Searching among crystals that contain tin for a target shear modulus

The question in this section is which of 9 crystals that contain tin has a shear modulus of 52 GPa, to within 2 GPa. The shear modulus was calculated one candidate at a time with SevenNet-l3i5 in SevenNet 0.13.0. The following table shows the formation energy of each candidate, which was obtained in earlier calculations.

```
candidate,formation energy (eV/atom)
Sr2NbSnO6 (C2/m),-2.46
ZrHf2SnO8 (Pm),-2.96
ZrSnPb2O6 (P4/mmm),-1.88
FeCoSn2 (P6/mmm),-0.10
NbSi5SnC5 (Pm),0.12
ZrSnS4 (Pc),-0.79
NiCuSn8 (C222),-0.04
Ti4Cr2AlSn (R-3m),-0.21
SiGe2SnO8 (P2),-1.76
```

Among crystals that contain tin, previous results show that the shear modulus is mostly lower where the formation energy is higher, so the choice was guided by the formation energy.

The calculation for SiGe2SnO8, the first candidate, gives 112 GPa.

As this is too high, a crystal with a higher formation energy was needed, and NbSi5SnC5, at 0.12 eV/atom, gives 53 GPa.

As this falls within the tolerance, this crystal is the one sought, and no further crystals were examined.